Finding the pressure at which GaAl3N4 (Pm-3m) reaches a target lattice parameter a

To find the pressure that gives GaAl3N4 (Pm-3m) a lattice parameter a of 4.0658 Å (within 0.0030 Å), I ran a series of PBEsol calculations in VASP. Runs can be set up at 0, 3, 6, 9 and 12 GPa, but not at any setting other than these.

I started at 0 GPa, which gives 4.0949 Å. The value so far is too high. Since pressure usually shortens the lattice parameters, the next setting to try is 3 GPa, which gives 4.0793 Å. Fitting a straight line to the last two runs gives roughly 5.6 GPa. Taking the nearest available setting, 6 GPa, the result is 4.0645 Å. That falls within the tolerance around the target, which ends the search.